## Searching crystals of space group Pbcm that contain nitrogen for a set minimum direct gap

Of 8 crystals of space group Pbcm that contain nitrogen, we looked for one with a minimum direct gap of 5.808 eV to within 0.040 eV, calculating the minimum direct gap with HSE06@PBE in GPAW for one candidate at a time. The geometries used here came from an earlier relaxation with PBEsol.

Each candidate's mean atomic mass, known beforehand, is listed here.

```
candidate  mean atomic mass (u)
KSeCN                        36
RbC2N3                       25
RbCSN                        36
KTeCN                        48
CsCSN                        48
KCNO                         20
NaCSN                        20
KCSN                         24
```

Earlier results for crystals of space group Pbcm that contain nitrogen showed that those with a higher mean atomic mass mostly had a smaller minimum direct gap, and this guided the choice.

1. The search began with KSeCN, at 4.740 eV.
2. The result was below the target, so KCNO came next, at a lower mean atomic mass of 20 u. It gave 6.243 eV.
3. From a straight line through the two latest results, the target lay near a mean atomic mass of 25 u. We took RbC2N3, at 25 u, and obtained 5.834 eV.

That matched the target of 5.808 eV, so the search stopped after three runs.